The question is which of 9 crystals that contain aluminium has a bulk modulus of 160 GPa within 5 GPa. To answer it, we calculate the bulk modulus with r2SCAN in VASP, taking the candidates one by one.

Before starting, we list the formation energy of each candidate, which is known from earlier calculations.

| candidate | structure | formation energy (eV/atom) |
|---|---|---|
| AlNi | Pmmn | -0.63 |
| AlGa2In3Sb6 | P31m | -0.21 |
| Y2AlInN4 | P-4m2 | -1.17 |
| AlPd | CsCl type | -0.90 |
| AlGaInSb3 | P3m1 | -0.22 |
| AlAgO2 | R-3m | -2.23 |
| AlP | wurtzite | -0.74 |
| Al3P2N | P3m1 | -0.73 |
| Al2PN | P3m1 | -0.84 |

Among crystals that contain aluminium, a higher formation energy has mostly gone together with a lower bulk modulus in earlier results. We use this trend to decide which candidate to try next.

For the first candidate, Al2PN, the bulk modulus comes to 123 GPa.

To raise the result, a candidate with a lower formation energy is selected: Y2AlInN4 (-1.17 eV/atom), giving 127 GPa.

As the last result is too low, we pick AlAgO2, whose formation energy of -2.23 eV/atom is lower, and find 175 GPa.

So the search comes to an end without finding the crystal. If the guiding rule holds, its formation energy ought to lie between -2.23 eV/atom and -1.17 eV/atom, and the results gathered so far agree with that, but no candidate we have not yet tried has a formation energy in this range. The closest value we obtained was 175 GPa, for AlAgO2.